# How the biaxial strain in the (001) plane can bring Si2GeO6 (C222) to a wanted volume per atom

At which biaxial strain in the (001) plane does the volume per atom of Si2GeO6 (C222) come to 14.868 Å³, within 0.010 Å³? This question is answered here with MACE-MPA-0+D3(BJ) calculations in MACE. Only the settings 0, +0.75, +1.5 and +2.25 % were available for the runs.

A first run was made at 0 % and gave 14.642 Å³. Physics gives a clear hint here: stretching a crystal usually gives it more volume. With the value too low, the next setting to try was +0.75 %, and it produced 14.724 Å³.

A straight line through the last two runs reaches the target at about +2.07 %, so the next run was made at the nearest available setting, +2.25 %, which gives 14.870 Å³. This is close enough to the target of 14.868 Å³, so the search ended after three runs.